This brief records a search for the biaxial strain in the (0001) plane that brings the maximum zone-centre phonon frequency without LO shift of InSe (P6_3/mmc) to 222 cm⁻¹, to within 1 cm⁻¹, using PBE+D3(BJ) as implemented in GPAW. The admissible settings are limited to -0.8, 0, +0.8 and +1.6 %.

A first calculation is made at 0 %, with the result 225 cm⁻¹.

A second run is needed to find the direction, the first value being too high. It is made at +0.8 % and gives 222 cm⁻¹. The target is thereby reached within the tolerance, which ends the search after a total of two runs.